For ScAl7N8 (Cm), the aim is a band gap of 3.854 eV, within 0.004 eV, and the quantity to be varied is the shear strain between [100] and [001]. The calculations were carried out at the PBEsol level in GPAW. Calculations are, however, available only at 0, +1.5, +3 and +4.5 %, so the answer must be drawn from these settings alone.

A first calculation at 0 % produces 3.936 eV. +1.5 % is taken next, because the first run, made at the outermost setting, returned a value that was too high and so left only one direction open. The value at +1.5 % is 3.925 eV. The direction was correct and the distance insufficient. A run at +4.5 %, further along, gives 3.855 eV. This agrees with the target of 3.854 eV to within the tolerance, and the search ends after three runs.